For Al3GaSb4 (P-43m), the question is which share of Sb replaced by As yields a shear modulus of 32.9 GPa, within 0.5 GPa. The answer is sought through PBEsol calculations performed with VASP. Results can be obtained at 0, 25, 50, 75 and 100 %. Intermediate or additional settings are not available.

The search begins at 75 %, which gives 36.8 GPa.

A second run is needed to find the direction, the first value being too high. It is made at 50 % and gives 33.8 GPa.

The direction was correct, though the step was too small. At 25 %, further on, the value is 31.5 GPa.

The results for the adjacent settings 25 % and 50 % enclose the target of 32.9 GPa, yet both lie outside the tolerance. The search thus ends without a match. The better of the two is 50 %, at 33.8 GPa. Linear interpolation between the results indicates a crossing at about 40 %.